**Searching crystals of three elements for a target formation energy**

Which of 10 crystals of three elements has a formation energy of -0.468 eV/atom, within 0.060 eV/atom? I calculate the formation energy with HSE06 in the unnamed code, one candidate at a time. The table gives the mean nearest-neighbour distance of each candidate, taken from earlier calculations.

```
candidate         structure  mean nearest-neighbour distance (Å)
NbAlCu2              P4/mmm                                 2.60
SrNiO3               P6_3mc                                 2.00
SrVO3      cubic perovskite                                 2.06
HfTaSi                 Fmmm                                 2.66
TaVSi                P4/nmm                                 2.48
Cu4AuSn                  C2                                 2.64
Nb2VC3                P-3m1                                 2.16
TiNiSi2              Pmn2_1                                 2.39
RuMoGe                P-6m2                                 2.55
VIr2W                  Imma                                 2.54
```

My choice was guided by earlier results for crystals of three elements. In these, a larger mean nearest-neighbour distance mostly comes with a higher formation energy.

The first candidate is Cu4AuSn, with a formation energy of -0.052 eV/atom. To bring the value down, I pick VIr2W, with a smaller mean nearest-neighbour distance (2.54 Å), and get -0.430 eV/atom. So this crystal is the one I was looking for, found after two runs.